A density of 4.217 g/cm³, to within 0.300 g/cm³, is wanted from among 8 crystals of space group Pmn2_1. The density is worked out in VASP 6.6.1 with PBE, one crystal at a time.

Below are the candidates and their already known mean atomic mass.

| candidate | mean atomic mass (u) |
|---|---|
| Sc2SiPb | 81.30 |
| GaInAsP | 72.61 |
| Pt2GePb | 167.50 |
| Ga2TeS | 74.78 |
| TaWO4 | 71.46 |
| FePCl | 40.76 |
| GaInN2 | 53.14 |
| Co2W2CS | 88.27 |

Earlier results suggest a rule for crystals of space group Pmn2_1. Those with a higher mean atomic mass mostly show a higher density, and the next candidate is picked accordingly.

For Co2W2CS, the first candidate, the density is 12.672 g/cm³. Too high. The next candidate should have a lower mean atomic mass, so FePCl (40.76 u) is tried. It gives 4.369 g/cm³. The crystal matches the target of 4.217 g/cm³, so no further crystals need checking.